## Y3ZnTlP4 (P-43m): reaching a target minimum direct gap by varying the pressure

The aim is a minimum direct gap of 1.800 eV for Y3ZnTlP4 (P-43m), within 0.005 eV, by changing the pressure. Each setting was calculated with PBE, using the unnamed plane-wave code. One thing to be aware of is that the setting cannot be varied freely. Runs are possible at 0, 1, 2 and 3 GPa and at no other values.

At 0 GPa, the starting point, the result is 1.831 eV.

Starting at an extreme setting has a useful consequence here: the value was too high, so every remaining candidate lies on the same side. The next run used 1 GPa and returned 1.802 eV.

This result is within the tolerance, which ends the search.